### Search over biaxial strain in the (001) plane for a wanted c-axis product of resistivity and mean free path of Ir (fcc)

It was to be found at which biaxial strain in the (001) plane the c-axis product of resistivity and mean free path of Ir (fcc) comes to 3.25 ×10⁻¹⁶ Ω m², within 0.04 ×10⁻¹⁶ Ω m². For this, calculations were run with optB86b-vdW in VASP 6.6.1. The answer has to be looked for among -3, -1.5, +1.5 and +3 %, since runs are possible at these settings only.

The search was started at -1.5 %, where 3.48 ×10⁻¹⁶ Ω m² was obtained. Too high a value was obtained, and one run does not show which way to go. A second run at +1.5 % gave 3.92 ×10⁻¹⁶ Ω m².

From a straight line through the last two runs, the target is expected at about -3.1 %. The closest available setting is -3 %, and it gave 3.27 ×10⁻¹⁶ Ω m². This agrees with the target of 3.25 ×10⁻¹⁶ Ω m² within the tolerance. In total, three runs were made.